The target was a volume per atom of 12.53 Å³ for Si4GeC3 (P6_3mc), within 0.02 Å³, reached by varying the strain along [0001] under uniaxial stress. The calculations used PET-OMat-S in UPET. Runs were possible only at -4.5, -3, -1.5 and 0 %.

Run 1 was made at -4.5 % and gave 12.39 Å³. It is known that stretching a crystal usually gives it more volume. Because the current value was too low, -1.5 % was chosen next. It gave 12.68 Å³. The last two results, joined by a straight line, pointed to about -3.1 %. The nearest setting was -3 %, which gave 12.53 Å³. This was close enough to 12.53 Å³ to end the search. In total it took three runs.